## Target mean nearest-neighbour distance among crystals that contain scandium

A mean nearest-neighbour distance of 2.87 Å, within 0.04 Å, is looked for among 8 crystals that contain scandium. Candidates are calculated singly with LDA in VASP 6.6.1. The mean atomic mass is already known for each candidate and is listed below.

| candidate | mean atomic mass (u) |
|---|---|
| ScInN2 (P3m1) | 47 |
| ScTi6Mo (P-6m2) | 54 |
| YScCu2 (P4/mmm) | 65 |
| La3Sc (P6_3/mmc) | 115 |
| LaScTaNbO8 (C2) | 49 |
| Sc8Al4CuAg3 (Pm-3m) | 53 |
| Sc2GeTe2S2 (I-4m2) | 69 |
| ScGa2InO6 (R3) | 40 |

For crystals that contain scandium, earlier results indicate that the mean nearest-neighbour distance is mostly larger when the mean atomic mass is higher. This trend was applied when selecting candidates.

First, ScTi6Mo is tried, giving 2.81 Å.

With the result below the target, YScCu2 is calculated next, as its mean atomic mass of 65 u is higher. This yields 2.84 Å.

This crystal matches the target of 2.87 Å within the tolerance and is taken as the result of the search.